Among 10 crystals of space group R-3m, a crystal with a Fermi velocity of 4.453 ×10⁵ m/s (tolerance 0.300 ×10⁵ m/s) was sought. Each candidate was calculated in turn with PBE in CP2K. For all candidates, the mean atomic mass was available beforehand, as listed below.

```
candidate  mean atomic mass (u)
Ti2C                         36
FePt                        125
MgAu                        111
V2CO                         32
GaCd3                       102
Y2C                          63
LaNi2Si                      71
TiMo3                        84
In2CO                        64
MnPd                         81
```

Earlier results for crystals of space group R-3m showed that those with a higher mean atomic mass mostly had a higher Fermi velocity. This trend was used to choose the next candidate.

Run one was done for Y2C and gave 2.208 ×10⁵ m/s. Since the value fell short of the target, TiMo3 was chosen for its higher mean atomic mass of 84 u. The result was 5.290 ×10⁵ m/s. By linear estimate, the target corresponded to a mean atomic mass of about 78 u. MnPd was the closest remaining match at 81 u and gave 5.069 ×10⁵ m/s. To bring the value down, a lower mean atomic mass was needed. LaNi2Si, at 71 u, was calculated and returned 4.191 ×10⁵ m/s. This crystal satisfied the criterion, and the search was closed.